In this exercise, the band gap of 9 crystals that contain magnesium is calculated one at a time with HSE06 in the unnamed code until one comes within 0.2 eV of 5.3 eV.

Known from earlier calculations, the volume per atom of each candidate is given in the following table.

| candidate | structure | volume per atom (Å³) |
|---|---|---|
| MgHgSe2 | P-4m2 | 27.8 |
| MgTe | wurtzite | 33.8 |
| MgTe | zinc blende | 33.8 |
| MgS | wurtzite | 22.7 |
| Mg2Si | antifluorite | 21.2 |
| MgS | zinc blende | 22.7 |
| MgO | zinc blende | 11.9 |
| MgO | wurtzite | 11.8 |
| MgO | rock salt | 9.3 |

For crystals that contain magnesium, the volume per atom and the band gap mostly move in opposite directions in earlier results, with a larger volume per atom going with a smaller band gap. The choice below follows this.

First, Mg2Si is calculated, giving 0.6 eV. Since the result is too low, we pick a crystal with a smaller volume per atom, namely MgO (rock salt) (9.3 Å³), and get 6.6 eV. Drawing a straight line through the last two results gives a volume per atom of about 11.9 Å³. The closest remaining candidate is MgO (zinc blende), at 11.9 Å³, which gives 5.3 eV. This crystal matches the target of 5.3 eV within the tolerance, so it is the one we were looking for.